## Screening crystals that contain hafnium for a target formation energy

The search covers 12 crystals that contain hafnium for a formation energy of -0.81 eV/atom, within 0.10 eV/atom. Each candidate is run separately with PBE in CP2K. The mean nearest-neighbour distance of every candidate is known from earlier calculations and listed below.

\begin{tabular}{lrr}
\hline
candidate & structure & mean nearest-neighbour distance (Å) \\
\hline
HfSnSe2S2 & P1 & 2.6294 \\
HfWCN & P3m1 & 2.2136 \\
HfNi2Si2 & I4/mmm & 2.3895 \\
ZrHfPb2O6 & P4mm & 2.1506 \\
HfSiO4 & C2 & 1.7035 \\
ZrHfNb2Se8 & P2/m & 2.7358 \\
ZrHf2GeO8 & C222 & 1.9957 \\
HfAlNi & P-62m & 2.5656 \\
ZrHf2TiO8 & I-4 & 1.9770 \\
ZrHfSi4 & P2/c & 2.6441 \\
HfTa2NbAl2Co6 & P3m1 & 2.5089 \\
Mg4HfSiO8 & C2/m & 1.9186 \\
\hline
\end{tabular}

The choice is guided by earlier results for crystals that contain hafnium: a larger mean nearest-neighbour distance has mostly come with a higher formation energy. The search starts with ZrHfNb2Se8, which gives -0.68 eV/atom. To come down, the next choice is ZrHfSi4, whose mean nearest-neighbour distance of 2.6441 Å is smaller. It gives -0.55 eV/atom. Against the rule of thumb, ZrHfSi4 lands further from the target. The mean nearest-neighbour distance alone does not decide the result, and the search continues. To come down, the next choice is HfAlNi, whose mean nearest-neighbour distance of 2.5656 Å is smaller. It gives -0.70 eV/atom. Linear estimate: a mean nearest-neighbour distance of about 2.5080 Å. Nearest remaining candidate HfTa2NbAl2Co6 (2.5089 Å), result -0.32 eV/atom. Moving away from the target, HfTa2NbAl2Co6 shows that mean nearest-neighbour distance is not the only factor. The search goes on. To come down, the next choice is HfNi2Si2, whose mean nearest-neighbour distance of 2.3895 Å is smaller. It gives -0.76 eV/atom. With this result the search has found its crystal, after five runs.